The aim is a density of 7.483 g/cm³ for Hg2SeS (P3m1), with a tolerance of 0.010 g/cm³. The required biaxial strain in the (0001) plane is located by a series of PBE calculations in GPAW. The settings considered here are restricted to -2.25, -1.5, -0.75 and 0 %.

An initial run is made at 0 % and results in 7.357 g/cm³. It is known that stretching a crystal usually lowers its density. With the current value too low, the calculation was therefore repeated at -1.5 %, which yielded 7.489 g/cm³. The target is thus reached within the tolerance, and the search was completed after two runs.